**Searching crystals that contain strontium for a crystal with a wanted longitudinal speed of sound**

Which of 14 crystals that contain strontium has a longitudinal speed of sound of 3.888 km/s, within 0.100 km/s? We calculate the longitudinal speed of sound one candidate at a time with PBEsol in CP2K 2026.2.

Earlier calculations give the mean nearest-neighbour distance of each candidate, listed below.

```
candidate          structure  mean nearest-neighbour distance (Å)
SrCl2               fluorite                               3.0145
SrPtSn3                 I4mm                               2.8375
SrPbO3      cubic perovskite                               2.3279
Sr3ZnO                 Pm-3m                               2.7866
SrAg2S2             I4_1/amd                               2.4952
Sr2TiPbO6             P4/mmm                               2.1527
Sr2TiIrO6               I4/m                               2.1025
Cs5Sr2Bi3             I4/mmm                               3.7841
SrCa2AsBr3            P4/mmm                               2.9835
SrIn2                 P6/mmm                               3.1089
K2SrC2O6                R-3m                               1.6975
SrHfO3      cubic perovskite                               2.2127
BaSr3Sb2O               I4mm                               2.9148
SrSiO3      cubic perovskite                               1.9913
```

Since earlier results for crystals that contain strontium mostly pair a larger mean nearest-neighbour distance with a lower longitudinal speed of sound, we choose candidates accordingly. Sr2TiPbO6 comes first, and its longitudinal speed of sound is 6.221 km/s. The value is above the target. The next candidate should have a larger mean nearest-neighbour distance. BaSr3Sb2O has 2.9148 Å, and it gives 3.850 km/s. This crystal fits the search, and no further candidates need to be checked.